We are given 9 crystals of four elements and wish to find one whose density lies within 0.090 g/cm³ of 4.170 g/cm³. The density is computed for a single candidate at a time, with MACE-MPA-0 in MACE. The mean atomic mass of each candidate is already known and is given in the table below.

```
candidate,mean atomic mass (u)
Fe2Co2NiPd (P4/mmm),66
Y2Si3N4O3 (P-42_1m),31
Zr2TiTaSi8 (P2),53
Sr3Hf2TiO9 (P4/mmm),54
SrCaZr2O6 (Fm-3m),41
Y2GaInN4 (P2/m),52
MgCd2AsP (P3m1),71
Ca2TaRuO6 (P4/mmm),46
Al4CoNi3Si4 (P2_1/m),38
```

In earlier results for crystals of four elements, those with a higher mean atomic mass have mostly had a higher density, so we choose candidates with this in mind.

The first candidate is Ca2TaRuO6, whose density comes out at 5.959 g/cm³. Since the value is too high, we choose Y2Si3N4O3, with a lower mean atomic mass of 31 u, and obtain 4.224 g/cm³. This is the crystal we were looking for, so the search ends here.